**Which share of Te replaced by S gives HgTe (zinc blende) the wanted lattice parameter a**

The task was to set the share of Te replaced by S so that HgTe (zinc blende) had a lattice parameter a of 6.65 Å, within 0.03 Å. Calculations with PBE in GPAW answered it. Runs were possible only at 0, 25, 50, 75 and 100 %.

First we tried 50 %. That gave 6.33 Å. The result fell short. We needed a second point, so we ran at 25 %. The value was 6.49 Å. That moved toward the target, but too little. We went further, to 0 %. It gave 6.64 Å. This was within the tolerance. The search stopped.